The target is a volume per atom of 16.718 Å³ for CaAlSiH (P3m1), with a tolerance of 0.020 Å³. We vary the biaxial strain in the (0001) plane and compute each setting with PET-OMAD-S in UPET 0.3.1. Runs are possible only at -3, -2, -1 and 0 %, and the search therefore stays within this set.

The first run, at -3 %, gives 16.240 Å³. The current value is too low. Since stretching a crystal usually gives it more volume, the search moves to -2 %, which gives 16.390 Å³. A straight line through the last two runs reaches the target at about +0.2 %. The nearest available setting is 0 %, and it gives 16.725 Å³. The result meets the target of 16.718 Å³ within the tolerance, so the search stops here.